**Search over biaxial strain in the (100) plane for the target mean nearest-neighbour distance of NiPtSiGe (Pmn2_1)**

For NiPtSiGe (Pmn2_1), we vary the biaxial strain in the (100) plane and calculate the mean nearest-neighbour distance with LDA in SIESTA until it meets 2.3634 Å, within 0.0009 Å. The available runs cover 0, +0.8, +1.6 and +2.4 % and no other settings.

A first run at 0 % returns 2.3515 Å. The current result is too low, and stretching a crystal usually moves its atoms apart. The next run therefore uses +1.6 % and yields 2.3608 Å. A straight line through the last two runs reaches the target at about +2.05 %. The nearest available setting is +2.4 %, which gives 2.3655 Å. Between +1.6 % and +2.4 % there is no further setting, and the target of 2.3634 Å sits between their results. Neither is within the tolerance. The search reports +2.4 % as the closest, at 2.3655 Å, and estimates by a straight line that the target lies near +2.04 %.